Screening crystals of space group P2_1 by minimum direct gap

Target: minimum direct gap of 0.42 eV, tolerance 0.10 eV, among 8 crystals of space group P2_1. Minimum direct gap is computed per candidate, using PBE in Quantum ESPRESSO 7.5. The crystal structures used here had been relaxed with PBEsol.

The table lists the known mean atomic mass of each candidate.

| candidate | mean atomic mass (u) |
|---|---|
| HfTiO4 | 48.4 |
| GaAsP2Se6 | 68.0 |
| WMoO6 | 47.0 |
| SiO2 | 20.0 |
| YTaO4 | 55.6 |
| SiGeO4 | 27.5 |
| SnSiO4 | 35.1 |
| TiGeO4 | 30.7 |

Guide for the selection: in earlier results for crystals of space group P2_1, mean atomic masses and minimum direct gaps mostly move in opposite directions. SiO2 is run first and gives 5.63 eV. The result is above target, so GaAsP2Se6, with a higher mean atomic mass of 68.0 u, is next. It gives 0.48 eV. GaAsP2Se6 gives 0.48 eV. Target met after two runs.